**Search for a target formation energy among crystals that contain silver**

Calculations with LDA in VASP, made for one candidate at a time, are used to identify which of 12 crystals that contain silver has a formation energy of -2.1436 eV/atom, within 0.0500 eV/atom.

The table below gives the mean atomic mass of each candidate, which is available in advance.

```
candidate   structure  mean atomic mass (u)
InAg2Sb          Pmm2                   113
NiAg5Sn2         Pmm2                   104
Ag3Bi           P-6m2                   133
Sr2AgSbO6        I4/m                    50
AgAuPd4Sn4         Pm                   121
CrAg3ClO4      P4/nmm                    53
GaInAg2Te4       Ama2                   114
Ag5PdSn2         Pmm2                   110
AgIrWMo          Pmm2                   145
MnAlAgPt        F-43m                    96
Mg2CdAg       Heusler                    67
Cu5AgCl6         P3m1                    53
```

Earlier results for crystals that contain silver show that those with a higher mean atomic mass mostly have a higher formation energy, and this guides the choice.

First in line is CrAg3ClO4. Its calculated formation energy is -1.1041 eV/atom. Too high a result leads to Sr2AgSbO6, a candidate with a lower mean atomic mass (50 u). The calculation gives -2.1182 eV/atom. Since its value falls within the tolerance, this crystal is the one sought.